**Selecting from crystals that contain oxygen by density**

We seek, among 11 crystals that contain oxygen, one with a density of 6.347 g/cm³ (tolerance 0.100 g/cm³). Candidates are calculated one by one with PET-OMat-S in UPET.

Each candidate's mean atomic mass is already available and is listed here.

```
candidate	structure	mean atomic mass (u)
Ca3V2O8	C2/m	27
ZnSeO4	Cmcm	35
LaCuSO	P4/nmm	63
TiTa2NbO8	C2/m	53
SrCoGe2O6	C2/c	39
TiRePb2O6	Fm-3m	74
MgZn2O3	Cm	34
SrRuO3	Imma	47
Na2NiGeO4	P-3m1	30
HfIn2WO7	Cm	64
HfSnS3O	Cm	68
```

In earlier results for crystals that contain oxygen, the mean atomic mass and density mostly rise together, a higher mean atomic mass going with a higher density. This shapes the choice.

Candidate 1 is MgZn2O3, with a density of 4.553 g/cm³. Too low, so TiTa2NbO8 is tried next, with its higher mean atomic mass of 53 u. Result: 7.354 g/cm³. A linear estimate from the last two results gives a mean atomic mass of roughly 46 u. The closest remaining candidate is SrRuO3, at 47 u, which gives 6.323 g/cm³. This is the crystal we were looking for, so the search ends here.